How to find the number of layers that gives WS2 (P6_3/mmc) a wanted electron affinity

Here we search for the number of layers that gives WS2 (P6_3/mmc) an electron affinity of 3.708 eV, with a tolerance of 0.020 eV, by running HSE06@PBE calculations in GPAW. The geometry of each crystal comes from an earlier relaxation with PBE+D3(BJ), a separate method. Runs are available at 1, 2, 3 and 5 layers and at no other settings.

Starting at 5 layers, the calculation returns 3.772 eV. The value from the first run, made at the end of the range, is too high. The remaining settings all lie on one side, so 3 layers comes next. It yields 3.695 eV. This lies within the tolerance, so we are done.